Candidate search for a given Young's modulus among crystals of space group P4mm

Which of 10 crystals of space group P4mm has a Young's modulus of 165.6 GPa, within 3.0 GPa? The Young's modulus is calculated with EAM in LAMMPS 22 Jul 2025 for one candidate at a time.

Previously calculated mean nearest-neighbour distances of the candidates are as follows.

```json
[
  {"candidate": "Fe2Co3Pt3", "mean nearest-neighbour distance (Å)": 2.50},
  {"candidate": "Co3Ni4Cu", "mean nearest-neighbour distance (Å)": 2.49},
  {"candidate": "Ti4CoNiCu2", "mean nearest-neighbour distance (Å)": 2.58},
  {"candidate": "ZrTiCu2", "mean nearest-neighbour distance (Å)": 2.69},
  {"candidate": "FeNi3Pd2", "mean nearest-neighbour distance (Å)": 2.55},
  {"candidate": "Co3Pd3Pt2", "mean nearest-neighbour distance (Å)": 2.58},
  {"candidate": "FeCo2Ni", "mean nearest-neighbour distance (Å)": 2.51},
  {"candidate": "Fe2Co2NiPt", "mean nearest-neighbour distance (Å)": 2.44},
  {"candidate": "Co2Ni2PdPt3", "mean nearest-neighbour distance (Å)": 2.60},
  {"candidate": "FeCo2Ni3", "mean nearest-neighbour distance (Å)": 2.50}
]
```

Earlier results for crystals of space group P4mm show that those with a larger mean nearest-neighbour distance mostly have a lower Young's modulus. This guides the choice of candidates. The search begins with Co3Pd3Pt2, which gives 175.8 GPa. A candidate with a larger mean nearest-neighbour distance should bring the value down. The next one is Co2Ni2PdPt3, whose mean nearest-neighbour distance is 2.60 Å, and it gives 166.3 GPa. This crystal satisfies the search for 165.6 GPa. Total: two runs.